Using PW91 in VASP 6.6.1, the effective electron mass of 8 crystals that contain gold is calculated one at a time until one comes to 0.562 mₑ, within 0.020 mₑ. These values were computed on structures that had already been relaxed with PBEsol.

For reference, these are the band gaps of the candidates, known from earlier calculations:

```json
[
  {"candidate": "Au8SO3", "structure": "P-42m", "band gap (eV)": 0.5},
  {"candidate": "Zr2CoAuSn2", "structure": "R3m", "band gap (eV)": 0.8},
  {"candidate": "In2Au2S3O3", "structure": "C2", "band gap (eV)": 0.4},
  {"candidate": "Zr2AuRhSn2", "structure": "R3m", "band gap (eV)": 0.9},
  {"candidate": "CuAuRe2O8", "structure": "I-4", "band gap (eV)": 0.8},
  {"candidate": "GaAuS2", "structure": "R-3m", "band gap (eV)": 0.6},
  {"candidate": "Ga2CuAuO4", "structure": "P-6m2", "band gap (eV)": 0.3},
  {"candidate": "AgAuRe2O8", "structure": "I-4", "band gap (eV)": 1.2}
]
```

Among crystals that contain gold, a larger band gap has mostly gone with a larger effective electron mass in earlier results. That helped decide which candidate to try.

The first calculation, for Ga2CuAuO4, gave 0.435 mₑ. That is too low, so the next candidate has a larger band gap: In2Au2S3O3, with 0.4 eV. It gave 0.566 mₑ. With 0.566 mₑ, In2Au2S3O3 meets the target of 0.562 mₑ. In all, this took two runs.